## Matching the volume per atom of Ge2As2Te5 (P-3m1) to a goal through the strain along [11-20] under uniaxial stress

The question here is at which strain along [11-20] under uniaxial stress the volume per atom of Ge2As2Te5 (P-3m1) reaches 26.951 Å³, within 0.010 Å³. We answer it with vdW-DF-cx calculations in VASP 6.6.1. The available settings are limited to -2.25, -1.5, -0.75 and 0 %.

Our first try is at 0 %, which gives 27.030 Å³.
Our current value is too high, and stretching a crystal usually gives it more volume. The search therefore moves to −0.75 %, which gives 26.954 Å³.
This is close enough to the target, and no further runs are needed.